### Density of Ga3NO3 (P6_3/m) as a function of biaxial strain in the (0001) plane

At which biaxial strain in the (0001) plane does Ga3NO3 (P6_3/m) attain a density of 4.94 g/cm³, within a tolerance of 0.01 g/cm³? Calculations with PET-OMAD-S in UPET are used to answer this. The set of admissible settings is restricted to -0.5, 0, +0.5 and +1 %.

Starting at 0 %, the value obtained is 4.91 g/cm³. At this stage the result is too low. It is known that stretching a crystal usually lowers its density. The search therefore moves to -0.5 %, where the calculated value is 4.94 g/cm³. The result matches the target within the tolerance, and the workflow stops after two runs.